### Searching crystals with the wurtzite structure for a target maximum zone-centre phonon frequency without LO shift

Question: which of 9 crystals with the wurtzite structure reaches a maximum zone-centre phonon frequency without LO shift of 710 cm⁻¹, within 20 cm⁻¹? Candidates are taken one by one and calculated with PBEsol in Quantum ESPRESSO 7.5. For each candidate, the volume per atom is already available from earlier work. The table lists them.

```
candidate,volume per atom (Å³)
LiF,10.0
BP,11.5
BAs,13.6
InP,25.3
HgS,25.5
GaP,20.1
HgO,17.2
AlP,20.4
SnC,15.9
```

In previous results for crystals with the wurtzite structure, the maximum zone-centre phonon frequency without LO shift is mostly lower when the volume per atom is larger. That trend guides which candidate to try.

We start with InP. Its maximum zone-centre phonon frequency without LO shift comes out as 327 cm⁻¹.

That is below the target, so the next candidate has a smaller volume per atom: BAs, at 13.6 Å³. It gives 702 cm⁻¹.

Since this lies within the tolerance, the search ends with this crystal.